The aim here is to find the biaxial strain in the (0001) plane at which Te (P3_121) has a mean nearest-neighbour distance of 2.9025 Å, within 0.0006 Å. The mean nearest-neighbour distance was calculated with PBE+D3(BJ) in the unnamed plane-wave code. Only the settings 0, +0.8, +1.6 and +2.4 % are accessible in these calculations.

The first run, at 0 %, gives 2.9147 Å.

Because the first run was made at an extreme setting and its value came out too high, the search can move in one direction only. With +0.8 %, the result is 2.9104 Å.

Fitting a straight line to the last two points gives an estimate of about +2.27 %. The next run is at the nearest available setting, +2.4 %, and gives 2.9022 Å.

That result lies within the tolerance, so the search stops after three runs.

All of the runs described in this section are summarized below, in the sequence in which they were performed.

| strain (%) | mean nearest-neighbour distance (Å) |
|---|---|
| 0 | 2.9147 |
| 0.8 | 2.9104 |
| 2.4 | 2.9022 |